**Finding a chosen ionisation energy in one of the films that contain oxygen**

The task is to find a crystal with an ionisation energy of 6.3 eV, within 0.2 eV, among 13 films that contain oxygen. Calculations run one by one with LDA in SIESTA 5.4.2. Geometry relaxation was done separately, using PBEsol.

Earlier calculations give the band gap for every candidate. These values are listed here.

```
candidate	crystal structure	film	band gap (eV)
NbGaO4(100)	C2/m	6.0 Å	3.554
MgSiO3(001)	C2/m	11.0 Å	2.610
AlGaHgO4(11-20)	R3m	4.7 Å	1.756
Ba2ZnO3(001)	C2/c	18.7 Å	2.514
Ba2PbO4(001)	I4/mmm	6.6 Å	1.700
GaInO3(0001)	R-3	14.1 Å	1.768
AuBiO3(010)	Ama2	13.2 Å	0.692
CsNa3O2(100)	C2/m	20.1 Å	1.296
Zr3Se2O4(100)	–	8 Å, Se at the surface	1.786
ScInO3(100)	C2/m	5.7 Å	1.871
TaNO(100)	C2/m	12.4 Å	2.101
TaAlO4(100)	C2/m	5.8 Å	4.192
MgZnCd2O4(11-20)	P3m1	8.5 Å	0.884
```

The search relies on earlier results for films that contain oxygen. In these, the ionisation energy is mostly higher where the band gap is larger. The first candidate is NbGaO4(100). Its ionisation energy comes out as 7.8 eV. The result is above the target. MgSiO3(001) has a smaller band gap (2.610 eV) and is tried next. It gives 6.3 eV. The target was 6.3 eV. This crystal meets it. No further candidates are needed.